The question here concerns ZnCd3Te4 (P-43m): what share of Te replaced by Se brings its mean nearest-neighbour distance to 2.587 Å, give or take 0.009 Å? Calculations with r2SCAN+D3(BJ), carried out in the unnamed code, provide the answer. Runs can be made at 0, 25, 50, 75 and 100 %, but not at values in between or beyond these.

The search opens with a run at 75 %, and the result is 2.555 Å.
The result is too low, but a single run leaves the direction open. A second calculation at 50 % gives 2.590 Å.
Since this is within the tolerance, no further runs are needed, and the search ends after two runs.